A search through crystals that contain samarium for a specific volume per atom

To find which of 9 crystals that contain samarium has a volume per atom of 35.801 Å³ within 0.600 Å³, I calculated the volume per atom for one candidate at a time with SevenNet-0 in SevenNet.

The table below gives the known mean atomic mass of each candidate.

| candidate | structure | mean atomic mass (u) |
|---|---|---|
| LaSm | CsCl type | 144.6 |
| LaSmCl6 | P-6 | 62.7 |
| SmB5P | P4mm | 33.6 |
| SmMn2AlAs | I4mm | 72.4 |
| SmFe2Pb2 | I4/mmm | 135.3 |
| SmCuSn | P6_3mc | 110.9 |
| SmCdPd | P-62m | 123.1 |
| SmCuO3 | cubic perovskite | 52.4 |
| SmYO2F2 | R3m | 51.5 |

A rule of thumb from earlier work on crystals that contain samarium: where the mean atomic mass is higher, the volume per atom is mostly larger. This guides the choice here.

The first candidate is SmCuSn, and its volume per atom comes out at 22.780 Å³. To bring the value up, the next candidate needs a higher mean atomic mass. That is LaSm, with 144.6 u, which gives 35.620 Å³. So this crystal is the one, found after two runs.